## Finding the thickness of a film with (10-10) faces that gives InSb (wurtzite) a wanted electron affinity

For InSb (wurtzite), the electron affinity is to be brought to 3.748 eV, within 0.020 eV, by choosing the thickness of a film with (10-10) faces. Calculations with PBE in VASP 6.6.1 at different settings settle the question. Here the available settings are 4.1, 8.1, 12.2 and 16.2 Å, and results exist for no others.

At 8.1 Å, the first run gives a value of 3.899 eV. The value is above the target, but one run alone does not show the direction, so we try 4.1 Å next and obtain 3.750 eV. With 3.750 eV at 4.1 Å, the target of 3.748 eV is met, and the search ends after two runs.